### Finding a target work function among films that contain indium

The question is which of these 11 films that contain indium has a work function of 4.084 eV, within 0.060 eV. The work function is calculated with PBE in VASP, one candidate at a time.

The table lists the mean nearest-neighbour distance for each candidate, as obtained in earlier calculations.

| candidate | crystal structure | film | mean nearest-neighbour distance (Å) |
|---|---|---|---|
| ScInCu2(110) | Heusler | 4.5 Å | 2.7401 |
| LuInCu2(110) | Heusler | 7.0 Å | 2.7959 |
| InNiCu(11-20) | P3m1 | 4.3 Å | 2.5849 |
| Mg5In(10-10) | P-62m | 14.4 Å | 3.1334 |
| In2SnBi3(100) | – | 9 Å, In at the surface | 3.1564 |
| Sr2In7(111) | – | 10 Å, Sr at the surface | 3.2247 |
| ZrInCN(110) | P4/mmm | 9.3 Å | 2.2148 |
| YSc2In2N5(100) | C2/m | 4.7 Å | 2.1561 |
| SrIn2Pt(001) | Cmcm | 16.0 Å | 2.8873 |
| NaIn(110) | CsCl type | 16.1 Å | 3.2574 |
| In3Ni2(0001) | P-3m1 | 16.1 Å | 2.6692 |

Earlier results for films that contain indium show that those with a larger mean nearest-neighbour distance mostly have a smaller work function. That guides the choice of the next candidate.

1. Starting with NaIn(110), the calculated work function is 2.786 eV.
2. To bring the value up, the next candidate has a smaller mean nearest-neighbour distance: In3Ni2(0001) (2.6692 Å). The result is 4.165 eV.
3. A linear estimate from the last two points places the target near a mean nearest-neighbour distance of 2.7037 Å. The nearest candidate left is ScInCu2(110) (2.7401 Å), which gives 4.065 eV.

The value is acceptably close to 4.084 eV, which makes this crystal the answer.